### Choosing among crystals that contain oxygen by band gap

We have 14 crystals that contain oxygen. We look for one with a band gap of 3.04 eV, within 0.30 eV. Each candidate is calculated separately with DD-PBE0, using VASP. Structure relaxation was done earlier, with PBEsol.

For every candidate we already know the mean atomic mass. The table gives it.

```
candidate  structure  mean atomic mass (u)
Ba2ZrTiO6      Fm-3m                    51
KTlO            C2/m                    86
Si3GeO8         Cmmm                    24
LiNbO3           R3c                    30
SiO2        fluorite                    20
Ba2BiPO6       Fm-3m                    61
SiO2        P4_12_12                    20
VZnO3           Cmcm                    33
Ba2HfTiO6      Fm-3m                    60
SiO2          P3_221                    20
ZrSi3O8         Cmmm                    25
Ba2BiSbO6        R-3                    70
NiO             R-3m                    37
KLiNb2O6          R3                    33
```

Among crystals that contain oxygen, a higher mean atomic mass mostly goes with a smaller band gap. This is known from earlier results, and it guides our choice. We start with Si3GeO8. The result is 6.98 eV. Too high. We move to a higher mean atomic mass and choose Ba2HfTiO6 (60 u). This gives 4.09 eV. The last two results define a straight line. On it, the target falls at a mean atomic mass of about 73 u. Ba2BiSbO6 comes closest, with 70 u, and gives 3.16 eV. This is the crystal sought. We found it after three runs.